### Search among crystals of space group P4mm for a given maximum zone-centre phonon frequency without LO shift

Target: a maximum zone-centre phonon frequency without LO shift of 409.5 cm⁻¹, within 20.0 cm⁻¹. Candidates: 11 crystals of space group P4mm. Method: PBEsol in the unnamed code, one candidate at a time.

For each candidate, the mean nearest-neighbour distance is known from earlier calculations. The table shows these values.

| candidate | mean nearest-neighbour distance (Å) |
|---|---|
| Nb2Cr2CN | 2.0401 |
| KNbO3 | 2.0946 |
| NbCuPtRu | 2.6370 |
| Al3NiPtIr | 2.5478 |
| CsNbO3 | 2.1050 |
| NbAlCuRh | 2.5898 |
| NaNbO3 | 2.0373 |
| Mg2ZnGeO4 | 2.0796 |
| TiTaMo2 | 2.7162 |
| RbNbO3 | 2.0788 |
| TaNbRu3W | 2.6805 |

In earlier results for crystals of space group P4mm, the mean nearest-neighbour distance and the maximum zone-centre phonon frequency without LO shift mostly move in opposite directions. A larger mean nearest-neighbour distance points to a lower maximum zone-centre phonon frequency without LO shift. This guides the search. First candidate: NbAlCuRh. Result: 320.1 cm⁻¹. This falls short. The next candidate, Al3NiPtIr, has a smaller mean nearest-neighbour distance of 2.5478 Å. Its result is 402.9 cm⁻¹. Result: Al3NiPtIr, with 402.9 cm⁻¹. This meets the target of 409.5 cm⁻¹.